Among 14 crystals that contain arsenic, I looked for one with a minimum optical phonon frequency of 56.1 cm⁻¹ (within 5.0 cm⁻¹), calculating candidates one by one with PET-OMat-S in UPET. Listed here is the bulk modulus of each candidate, as obtained in earlier calculations.

| candidate | structure | bulk modulus (GPa) |
|---|---|---|
| K4BeAsP | R3m | 16 |
| Ga2AsP | P-4m2 | 66 |
| NbMnAs2 | P-3m1 | 102 |
| AlIn3BiAs3 | R3m | 44 |
| ZrPd7As2 | I4/mmm | 138 |
| Li3As | Fm-3m | 39 |
| Al2In3SbAs4 | Cm | 52 |
| Ni2AsP | P-6m2 | 150 |
| Na4HgAs2 | R-3m | 21 |
| Al4SbAs2P | Amm2 | 63 |
| GaTlAsP | P3m1 | 51 |
| Al2GaAsN2 | Imm2 | 123 |
| Ga2InAsN2 | P3m1 | 94 |
| NiAs2 | fluorite | 120 |

The choice of the next candidate is guided by earlier results for crystals that contain arsenic, in which a higher bulk modulus mostly coincided with a higher minimum optical phonon frequency.

1. The calculation for Al4SbAs2P, the first candidate, gives 48.6 cm⁻¹.
2. Since the result is below the target, I chose a crystal with a higher bulk modulus, namely Ga2InAsN2 (94 GPa), which gave 57.1 cm⁻¹.

The result agrees with 56.1 cm⁻¹, which identifies this crystal as the one sought.